# A target estimated Vickers hardness among crystals that contain antimony

Among 10 crystals that contain antimony, we look for one with an estimated Vickers hardness of 2.1 GPa ± 0.1 GPa. Candidates are calculated one by one with SevenNet-l3i5+D3(BJ) in SevenNet.

Each candidate's bulk modulus, as found in earlier calculations, is given in the table.

```
candidate,bulk modulus (GPa)
AlGa2InSbAs3 (Cm),57.9
Al4SbAs3 (Cm),63.4
Al3InSbAs3 (Cm),61.7
AlIn3Sb4 (Cm),44.0
In4SbAs2P (Amm2),49.5
Al4SbAs2P (Amm2),64.3
Ga5SbAs2P2 (Imm2),67.4
AlIn3Sb2P2 (R3m),51.7
AlGa2InSb4 (Cm),43.4
GaIn5Sb6 (Cm),39.8
```

For crystals that contain antimony, a higher bulk modulus has mostly gone with a higher estimated Vickers hardness in earlier results, and the choice follows this.

Ga5SbAs2P2 is calculated first and gives 4.5 GPa.

Since the value is too high, the next candidate has a lower bulk modulus: GaIn5Sb6, with 39.8 GPa. Result: 1.9 GPa.

A straight line through the last two results puts the target at a bulk modulus of about 41.9 GPa. Of those left, AlGa2InSb4 (43.4 GPa) is nearest and gives 2.4 GPa.

After three runs, the search ends without a match. The results so far and the rule that guided the search put the wanted bulk modulus between 39.8 GPa and 43.4 GPa, but no untried candidate falls in that range. The closest result was that of GaIn5Sb6, at 1.9 GPa.